### Solving for the pressure at which In3Ni2Pd (Cmmm) reaches a target mean nearest-neighbour distance

The pressure is varied for In3Ni2Pd (Cmmm). The aim is a mean nearest-neighbour distance of 2.60 Å, with a tolerance of 0.01 Å. UPET 0.3.1 computes each run with PET-OMAD-S. The available settings are 0, 3, 6 and 12 GPa. No others can be used.

The first run is at 0 GPa. It gives 2.65 Å. The value so far is too high. We know that pressure usually brings the atoms closer together. The next setting is therefore 3 GPa. It gives 2.62 Å. A linear estimate puts the target at about 5.0 GPa. The closest setting we can use is 6 GPa. This yields 2.60 Å. This is within the tolerance. The search ends.